The biaxial strain in the (111) plane is sought at which LiAl (Fd-3m) has an in-plane stress of −2.72 GPa, with a tolerance of 0.30 GPa. Calculations with PBEsol in GPAW decide the question. Calculations are available only at the following settings: -2, -1, +1 and +2 %.

A first calculation at +2 % returns 2.38 GPa. It is known that more stretching needs more tensile stress. With the present value too high, the next run uses −1 % and gives −1.34 GPa. A straight line through the two most recent runs puts the target at roughly −2.1 %. The next run uses −2 %, the closest possible setting, and yields −2.86 GPa. The tolerance is met, and no further runs are needed. The search took three runs.